**GeSn (zinc blende): search over biaxial strain in the (001) plane for a target in-plane stress**

The question was at which biaxial strain in the (001) plane the in-plane stress of GeSn (zinc blende) came to 1.87 GPa, within 0.20 GPa. This was answered by PET-OMAD-S calculations in UPET. Settings available for the runs: -3, -1.5, +1.5 and +3 %. Nothing in between could be run.

The series began at +1.5 %, with a result of 0.97 GPa. The value so far was too low. Since more stretching needs more tensile stress, the next run used +3 %, on the side this pointed to, and gave 1.92 GPa. The search ended here, since the result was inside the tolerance. Total: two runs.